# Finding the biaxial strain in the (0001) plane that sets the maximum atomic spin moment of VSnSe2S2 (P3m1)

For VSnSe2S2 (P3m1), the biaxial strain in the (0001) plane is varied until the maximum atomic spin moment lies within 0.005 μB of 1.195 μB. The maximum atomic spin moment at each setting is calculated with PBE+D3(BJ) in GPAW 26.7.0. Runs are available only at -1.6, -0.8, 0, +0.8 and +1.6 %.

The search starts at 0 %, where the value is 1.167 μB.

Below target. A second point at +1.6 % is needed to see the direction and gives 1.232 μB.

From the last two runs, a straight line places the target at roughly +0.69 %, so the nearest available setting, +0.8 %, is run next and gives 1.197 μB.

The result matches the target of 1.195 μB within the tolerance, so the search stops after three runs.